**Which of the crystals that contain aluminium has the wanted formation energy**

The task is to find, among 9 crystals that contain aluminium, a crystal whose formation energy is -0.418 eV/atom within 0.030 eV/atom. Calculations with PBEsol in Quantum ESPRESSO treat one candidate after another.

For each candidate, the volume per atom is already known from previous calculations:

<table>
<tr><th>candidate</th><th>volume per atom (Å³)</th></tr>
<tr><td>AlGaInB5N8 (Pm)</td><td>8.2</td></tr>
<tr><td>Al2Sb2AsP3 (P3m1)</td><td>25.0</td></tr>
<tr><td>Al3GaAs2P2 (R3m)</td><td>21.6</td></tr>
<tr><td>LiAl2Ir (Heusler)</td><td>13.4</td></tr>
<tr><td>ScAlGa2S6 (R3)</td><td>18.4</td></tr>
<tr><td>AlB3SbN3 (Cm)</td><td>12.3</td></tr>
<tr><td>TiAl3O6 (R3)</td><td>9.1</td></tr>
<tr><td>Al3InAs4 (P-43m)</td><td>24.1</td></tr>
<tr><td>Al3InAu2 (Fmm2)</td><td>18.2</td></tr>
</table>

Earlier results for crystals that contain aluminium show that those with a larger volume per atom mostly have a higher formation energy. This guides the choice among the candidates.

Starting with AlGaInB5N8, we obtain a formation energy of -0.633 eV/atom. The last value is too low. A larger volume per atom points to AlB3SbN3, at 12.3 Å³, which gives -0.426 eV/atom. Its value matches the target of -0.418 eV/atom within the tolerance, so this is the crystal the search looked for.